The task here is to pick out, from 8 crystals of space group Fm-3m that contain hydrogen, one with a bulk modulus of 23.1 GPa to within 2.0 GPa. The bulk modulus is calculated one crystal after another, using MACE-MPA-0 in MACE. For each candidate, the mean nearest-neighbour distance from earlier calculations is as follows.

| candidate | mean nearest-neighbour distance (Å) |
|---|---|
| FePb2H6 | 1.83 |
| Na2PtH6 | 1.86 |
| Ca2OsH6 | 1.92 |
| Ca2RuH6 | 1.91 |
| Ca2FeH6 | 1.79 |
| Rb2PtH6 | 1.96 |
| K2PtH6 | 1.93 |
| Cs2PtH6 | 2.01 |

For crystals of space group Fm-3m that contain hydrogen, previous results show the bulk modulus is mostly lower where the mean nearest-neighbour distance is larger. We use this to pick the next candidate.

Starting with FePb2H6, the calculated bulk modulus is 58.7 GPa.

The result is above the target, so the next candidate should have a larger mean nearest-neighbour distance. K2PtH6 has 1.93 Å and comes out at 22.6 GPa.

This crystal fits the target of 23.1 GPa. The search ends here.